We sought the thickness of a film with (001) faces at which the band gap of HfO2 (I4_1/amd) reaches 3.79 eV to within 0.02 eV, using PBEsol calculations in CP2K 2026.2. Runs are available at 5.2, 7.8, 10.5 and 13.1 Å and at no other settings.

The first calculation, at 5.2 Å, gave 4.05 eV.

An extreme setting was used for the first run, and its value exceeded the target. The remaining candidates therefore all lay to one side of it. Moving to 10.5 Å gave 3.66 eV.

As the target lies between the values at 5.2 Å and 10.5 Å, a calculation at 7.8 Å followed. This gave 3.79 eV.

With this value inside the tolerance, the search was concluded.